We have 11 crystals of space group P3m1 and want one whose maximum zone-centre phonon frequency without LO shift is 351.12 cm⁻¹, plus or minus 20.00 cm⁻¹. One candidate at a time, we calculate it with PBEsol in the unnamed code.

Each candidate's mean nearest-neighbour distance is already known from earlier calculations, and the table shows them.

| candidate | mean nearest-neighbour distance (Å) |
|---|---|
| AlB5Sb6 | 2.291 |
| Ga3SbAsP | 2.434 |
| ZnCd3Se4 | 2.560 |
| Ga6SbAs3P2 | 2.424 |
| TiCuAg2 | 2.706 |
| AlGa5SbN5 | 1.998 |
| AlAgS2 | 2.397 |
| Si5Ge | 2.358 |
| TaNb2CN2 | 2.214 |
| AuPd2Sn | 2.725 |
| Al2BN3 | 1.719 |

The choice is guided by earlier results for crystals of space group P3m1, in which a larger mean nearest-neighbour distance mostly came with a lower maximum zone-centre phonon frequency without LO shift.

Let's begin with Si5Ge. Its maximum zone-centre phonon frequency without LO shift is 497.28 cm⁻¹. Since that's too high, we look for a larger mean nearest-neighbour distance. For ZnCd3Se4 the mean nearest-neighbour distance is 2.560 Å, and the result is 219.22 cm⁻¹. A straight line through the last two results puts the target at a mean nearest-neighbour distance of about 2.464 Å. Of the crystals left, Ga3SbAsP comes nearest with 2.434 Å, and it gives 341.94 cm⁻¹. So this crystal is the match, and the search ends after three runs.